Question: at which biaxial strain in the (0001) plane does the density of ScAuGe (P6_3mc) reach 9.28 g/cm³, within 0.01 g/cm³? Answered by calculations with PBE in Quantum ESPRESSO. Available settings for the runs: -1, -0.5, 0, +0.5 and +1 %. No other values can be run.

Initial setting 0 %. Result: 9.17 g/cm³. With the value too low, -0.5 % is taken next, since stretching a crystal usually lowers its density. Obtained: 9.23 g/cm³. From a linear estimate through the last two points, the target lies at about -0.92 %. The nearest setting available is -1 %, which gives 9.28 g/cm³. That meets the target 9.28 g/cm³ within tolerance. Search stopped after three runs.